### Finding the pressure at which InSb (zinc blende) reaches a target density

For InSb (zinc blende), the pressure is sought at which the density equals 5.74 g/cm³ to within 0.04 g/cm³. The runs use r2SCAN in the unnamed code. Calculations can be done at -2, -1, 0, 0.7, 1.5, 3, 5, 7.5, 10, 15 and 50 GPa and at no other setting.

A first calculation at -2 GPa yields 5.29 g/cm³. It is known that pressure raises the density. With the current value too low, the search continues at 0 GPa, which yields 5.58 g/cm³.

The direction was right, but the step was too short. A run further on, at 0.7 GPa, gives 5.66 g/cm³. The last two runs, joined by a straight line, point to about 1.40 GPa. At 1.5 GPa, the nearest setting available, the result is 5.76 g/cm³. This is within the tolerance, and the search ends.